At which biaxial strain in the (111) plane does MgO (rock salt) have a band gap of 4.497 eV? We accept a deviation of 0.020 eV. The calculations use PBE in CP2K. You can run the calculation at -3.6, -2.4, -1.2 and 0 %, but at no other setting.

The search starts at 0 %, with a result of 4.217 eV.

Our first run took an end setting. The value came out too low. So we can only move in one direction. We try -2.4 % and get 4.500 eV. This is close enough to 4.497 eV. We stop after two runs.